Using PBEsol in VASP, we calculate the density of ZrMoSi3Ge (Amm2) at several values of the strain along [100] under uniaxial stress until it reaches 6.39 g/cm³, within 0.01 g/cm³. Here the available settings are -2.25, -1.5, -0.75 and 0 %, and results exist for no others.

At 0 %, the first run gives a value of 6.32 g/cm³.

The result up to now is too low. It is known that stretching a crystal usually lowers its density, so the setting should be changed in that sense, and we therefore try -0.75 %, obtaining 6.35 g/cm³.

The linear estimate from the last two runs is about -1.75 %, so the next run is at the nearest available setting, -1.5 %. It gives 6.38 g/cm³.

Since this lies within the tolerance of the target value, we stop here, having made three runs in total.